This report tracks a search for the strain along [100] under uniaxial stress that brings the density of ZnCdW2O8 (P2) to 7.937 g/cm³ within 0.004 g/cm³, using PBEsol in VASP 6.6.1. Calculations can be run at -1.2, 0, +1.2 and +2.4 % and at no other settings.

Starting at 0 % gives 7.907 g/cm³. The value so far is too low. Since stretching a crystal usually lowers its density, the next run used -1.2 %, which gave 7.936 g/cm³. This is close enough to the target, and the search ends after two runs.